**Finding the share of In replaced by Ga that gives AlIn3O6 (R3) the lattice parameter a we want**

Here we're looking for the share of In replaced by Ga that gives AlIn3O6 (R3) a lattice parameter a of 4.99 Å, within 0.02 Å. The calculations are done with AM05 in SIESTA. The runs are limited to 0, 33.3, 66.7 and 100 %, with nothing in between.

Starting at 33.3 %, we get 5.21 Å. We're over the target. To see which way things go, we try 66.7 %, and that gives 5.11 Å.

We're getting closer, but we need to go further. At 100 % we get 4.98 Å. This is close enough to 4.99 Å, within the tolerance, so the search is done after three runs.